Identifying a crystal with a prescribed minimum direct gap among crystals of three elements

Calculations with revPBE+D3(BJ) in CP2K are used to find, among 12 crystals of three elements, a crystal with a minimum direct gap of 1.474 eV, within 0.100 eV. The candidates are treated one at a time. The table below gives the mean atomic mass of the candidates, known before the search begins.

```
candidate  structure  mean atomic mass (u)
GaInP2         P-4m2                    62
AlIn6P7          R3m                    67
SrSeO4         F-43m                    38
Zn2SeS          P3m1                    60
K5LiSe3        P-62m                    49
TlAsI4          Cmmm                   131
Sn2CO2         I-4m2                    56
Na3SbS3          R3c                    41
Zn5TeSe4       I-4m2                    77
Ga4InP5        I-4m2                    55
InCuTe2        I-42d                   108
CaSeO4         F-43m                    31
```

Among crystals of three elements, a higher mean atomic mass has generally been found to accompany a smaller minimum direct gap in earlier results. The selection of candidates is guided accordingly.

The calculation for SrSeO4, taken first, gives 3.039 eV. The result is above the target, which points to a crystal with a higher mean atomic mass. For Zn5TeSe4, with a mean atomic mass of 77 u, the value obtained is 1.216 eV. A linear estimate from the last two results puts the target near a mean atomic mass of 71 u. The closest remaining candidate is AlIn6P7 (67 u), which yields 0.925 eV. Against the expected tendency, AlIn6P7 takes the value further from the target. Evidently, the mean atomic mass does not determine the outcome on its own. To raise the result, a candidate with a lower mean atomic mass is selected, namely K5LiSe3 (49 u). It yields 1.597 eV. Linear estimation from the two latest results indicates a mean atomic mass of about 52 u. Of those remaining, Ga4InP5 (55 u) is the nearest, and it gives 1.508 eV. The target is met by Ga4InP5, at 1.508 eV, after five runs in total.